From a set of 9 crystals that contain aluminium, a crystal with an effective electron mass of 0.248 mₑ is sought, with a tolerance of 0.008 mₑ. The effective electron mass is computed for one candidate at a time using r2SCAN in the unnamed code. All calculations were performed on structures that had been relaxed beforehand with PBE.

Earlier calculations provide the band gap for every candidate, as summarised in the following table.

| candidate | band gap (eV) |
|---|---|
| Al3In2As5 (C2) | 1.33 |
| Al3GaIn2N6 (P1) | 2.28 |
| ScAl2InN4 (Pm) | 2.54 |
| YScAlInN4 (Cm) | 2.04 |
| LaLuSc2Al4O12 (C2/m) | 4.21 |
| AlInP2 (R3m) | 1.52 |
| Al2GaAs3 (Cm) | 1.49 |
| Mg2Al3InO8 (Cm) | 3.52 |
| Sc3AlGa2N6 (Cm) | 2.86 |

Earlier results for crystals that contain aluminium show that those with a larger band gap mostly have a larger effective electron mass. This relation is used to guide the choice of candidates.

1. For AlInP2, the first crystal considered, the calculation gives 0.375 mₑ.
2. As the result is too high, a candidate with a smaller band gap is taken next. For Al3In2As5 (1.33 eV), the calculation gives 0.085 mₑ.
3. A linear estimate from the two most recent results puts the target near a band gap of 1.44 eV. The nearest remaining candidate is Al2GaAs3 (1.49 eV), which yields 0.172 mₑ.

No candidate remains to be evaluated within the expected interval. The results obtained and the selection rule place the band gap of the wanted crystal between 1.49 eV and 1.52 eV, and no untried candidate lies there. The nearest value found was 0.172 mₑ, for Al2GaAs3.